The question here is at which share of In replaced by Sc the band gap of InN (zinc blende) reaches 2.272 eV, within 0.060 eV. It is answered with AM05 calculations in SIESTA. Calculations for this entry are available only at 0, 25, 50, 75 and 100 %.

The first run, at 100 %, gives 2.376 eV. Too high at the extreme setting, so the next run moves inward. At 50 % the result is 1.337 eV. Since the target falls between the values found at 50 % and at 100 %, 75 % is tried next. It gives 2.230 eV. This meets the target of 2.272 eV within the tolerance, and the search is complete. If one interpolates between the runs, the point where the value is exactly 2.272 eV lies near 82.2 %.